The question is at which pressure the density of MgSc2GeO6 (P2_1/c) reaches 4.951 g/cm³, within 0.020 g/cm³. Calculations with PBEsol in VASP 6.6.1 are used to answer it. Only the settings 0, 5, 10 and 15 GPa were available for the calculations.

A first calculation was made at 5 GPa. It gave 4.838 g/cm³. Since the value so far is too low and pressure raises the density, the search continued with 15 GPa. This run gave 5.062 g/cm³. A linear estimate from the last two results places the target near 10.0 GPa. The run at 10 GPa, the closest setting available, gave 4.955 g/cm³. The target is thus met within the tolerance, and the search concludes.